WMoSe2S2 (P-6m2): adjusting strain along [1-100] under uniaxial stress to obtain a required uniaxial stress

This brief records a search for the strain along [1-100] under uniaxial stress that brings the uniaxial stress of WMoSe2S2 (P-6m2) to -1.65 GPa, to within 0.30 GPa, using GFN1-xTB as implemented in tblite. The admissible settings are limited to -2, -1, +1 and +2 %.

The first run, at +2 %, gives 2.96 GPa.

At this stage the result is too high. It is known that more stretching needs more tensile stress. The search therefore moves to +1 %, where the value is 1.53 GPa.

The straight line through the previous two results meets the target at about -1.2 %. Taking the nearest available setting, -1 %, the value obtained is -1.65 GPa.

The target is thereby reached within the tolerance, which ends the search after a total of three runs.